Which of 11 crystals of space group P-3m1 that contain nickel has a density of 7.8 g/cm³, within 0.3 g/cm³? We calculate the density with MACE-MPA-0 in MACE, one candidate at a time.

For every candidate, the mean atomic mass is already known. It is given in the following table.

```
candidate   mean atomic mass (u)
Fe8Ni3Cu                   57.20
Co2NiCu3                   61.20
Ca2Zn5Ni5                  58.38
Al3Ni2                     39.67
CaMg2Ni3H9                 18.26
In2Ni3Au                  100.45
ScNiAu2O4                  70.20
Ga3Ni2                     65.31
NiPd                       82.56
Al3NiCu2                   44.46
Ca2MgNi3H9                 19.31
```

In earlier results for crystals of space group P-3m1 that contain nickel, the mean atomic mass and the density mostly rise together, so a higher mean atomic mass points to a higher density. This guides the choice.

The search starts with Ca2MgNi3H9, which gives 3.8 g/cm³.

Since the result is below the target, we look for a higher mean atomic mass. Fe8Ni3Cu, at 57.20 u, gives 8.1 g/cm³.

With a result this close to 7.8 g/cm³, this crystal is the answer, found after two runs.